Runs with MACE-MPA-0 in MACE were made to find the pressure at which Ni3Cu4 (I4/mmm) had a lattice parameter a of 2.4674 Å, within 0.0030 Å. Calculations could be carried out only at 0, 4, 8, 12 and 16 GPa.

A first calculation was made at 4 GPa. The result was 2.5062 Å. Because pressure usually shortens the lattice parameters, a result that was too high indicated which side to search next. The workflow ran 12 GPa and obtained 2.4730 Å.

Continuing in the same direction, the next run was made at 16 GPa. The result was 2.4590 Å. The target of 2.4674 Å fell between the results of 12 GPa and 16 GPa, two neighbouring settings, and neither result was within the tolerance. The search therefore ended without a match. Of the two, 12 GPa came closest, with 2.4730 Å. Interpolating linearly between the two results gave an estimate of about 13.6 GPa for the target.